## Screening of crystals that contain phosphorus for band gap

The task is to identify which of 12 crystals that contain phosphorus has a band gap of 1.396 eV, within 0.080 eV. The band gap is calculated for one candidate at a time with r2SCAN+D3(BJ) in GPAW. The calculations were performed on structures that had been relaxed beforehand with PBEsol. For all candidates, the mean atomic mass is available in advance, as given in the following table.

| candidate | mean atomic mass (u) |
|---|---|
| Ga3SbAsP (P3m1) | 73 |
| Al8AsP7 (R3) | 32 |
| In2AsP (P-4m2) | 84 |
| SrLiAlIn2P4 (P-42m) | 53 |
| BaPI (Cc) | 98 |
| Al3AsP2 (P3m1) | 36 |
| GaSbAsP (P3m1) | 74 |
| Ga3As2P (I-4m2) | 65 |
| AlGa3SbAs2P (Pm) | 67 |
| AlGa2P3 (I-4m2) | 43 |
| AlGaAsP (Pmc2_1) | 51 |
| AlIn2P3 (Imm2) | 58 |

For crystals that contain phosphorus, earlier results indicate that the band gap is mostly smaller where the mean atomic mass is higher. This trend is used to select the next candidate. For Ga3SbAsP, the first candidate, the calculated band gap is 0.000 eV. To raise the result, the next crystal has a lower mean atomic mass: Al3AsP2, at 36 u. Its calculation gives 1.683 eV. The linear estimate based on the last two results corresponds to a mean atomic mass of approximately 42 u. The next candidate is therefore AlGa2P3, with 43 u, which gives 1.917 eV. The calculation for AlGa2P3 runs against the rule of thumb, moving the result away from the target. Other influences besides the mean atomic mass must be present. The search continues. With the result too high, a candidate with a higher mean atomic mass is selected, namely AlIn2P3 at 58 u. It yields 1.877 eV. Since the result exceeds the target, the next candidate should have a higher mean atomic mass. This is AlGa3SbAs2P (67 u), which gives 0.804 eV. Drawing a straight line through the two most recent results gives a mean atomic mass of roughly 62 u. Among those left, Ga3As2P (65 u) is nearest and yields 1.466 eV. The search is therefore complete, with this crystal as the result after six runs.